The aim is to find the biaxial strain in the (001) plane at which HfSiC2 (P-4m2) has a density of 7.19 g/cm³, within 0.02 g/cm³. The runs were made with r2SCAN in GPAW. Runs are possible at -2, -1, 0, +1 and +2 %, and not at any setting in between.

The search starts at 0 %, with a result of 7.30 g/cm³. It is known that stretching a crystal usually lowers its density. As the value obtained so far is too high, the search moves to +2 %, and the result there is 7.14 g/cm³. Following a straight line through the last two runs, the target lies near +1.4 %. The next run uses +1 %, the nearest setting, and gives 7.22 g/cm³. Between +1 % and +2 %, two neighbouring settings, the result passes the target of 7.19 g/cm³, yet neither run lands within the tolerance. The best available setting is +1 %, which gives 7.22 g/cm³. Joining the two results with a straight line suggests about +1.4 %.

For reference, all of these runs are collected in the following table in the order they were carried out.

| strain (%) | density (g/cm³) |
|---|---|
| 0 | 7.30 |
| 2 | 7.14 |
| 1 | 7.22 |